Finding the biaxial strain in the (0001) plane that gives AlGa3InSb5 (R3m) a chosen mean nearest-neighbour distance

The question is which biaxial strain in the (0001) plane brings the mean nearest-neighbour distance of AlGa3InSb5 (R3m) to 2.6663 Å, within 0.0010 Å. Calculations with revTPSS in VASP answer it. The set of possible settings is limited to -2, -1, 0, +1 and +2 %.

The search starts at 0 %. The result is 2.6729 Å. So far the result is too high. Since stretching a crystal usually moves its atoms apart, the next setting is −2 %. It gave 2.6559 Å. The linear estimate from the last two runs is about −0.8 %. The closest setting on offer is −1 %. The result is 2.6657 Å. The value falls inside the tolerance. The search took three runs in all.